Which of 11 crystals that contain molybdenum has a formation energy of -0.4319 eV/atom, within 0.0400 eV/atom? To find out, I calculated the formation energy with SCAN in GPAW 26.7.0 for one candidate after another. Here are the candidates with their volume per atom, as found in earlier calculations:

```
candidate  structure  volume per atom (Å³)
WMo             Cmmm                 15.57
TiMoN2         P-6m2                  9.80
TaMo       CsCl type                 16.42
WMo             R-3m                 15.97
WMo        CsCl type                 15.56
RuMoGe         P-6m2                 14.32
FeMoP2         P-3m1                 13.00
ReMoP2         P-3m1                 14.10
TaW2Mo          Pmmm                 15.98
HfMoP2         P-3m1                 15.86
MoP          WC type                 14.34
```

Among crystals that contain molybdenum, the earlier calculations mostly pair a larger volume per atom with a higher formation energy. I applied this rule only to crystals that contain molybdenum when choosing the next candidate. First I calculated WMo (Cmmm) and got 0.0233 eV/atom. The result was above the target, so the next run was ReMoP2, with its smaller volume per atom of 14.10 Å³. It gave -0.3027 eV/atom. The last two results place the target at a volume per atom of about 13.52 Å³ on a straight line. Nearest among the remaining crystals is FeMoP2 (13.00 Å³), which gave -0.4277 eV/atom. Since this result is within the tolerance, I stopped here. This is the crystal the search was for.